For Nb2CN (R-3m), the question is which biaxial strain in the (0001) plane gives a volume per atom of 11.01 Å³, within 0.02 Å³. Calculations with LDA, run in VASP, are used to answer it. For this question, results exist at 0, +1.2, +2.4 and +3.6 % only.

The first run, at 0 %, gives 10.61 Å³. Because stretching a crystal usually gives it more volume, a result that is too low tells us which side to search on. The next run uses +1.2 % and gives 10.74 Å³. The last two results, joined by a straight line, reach the target at about +3.7 %. Taking the nearest available setting, +3.6 %, gives 11.02 Å³. This is close enough to 11.01 Å³ to stop, after three runs in total.

All runs discussed so far are collected in the following table, in the order they were made.

```
strain (%),volume per atom (Å³)
0,10.61
1.2,10.74
3.6,11.02
```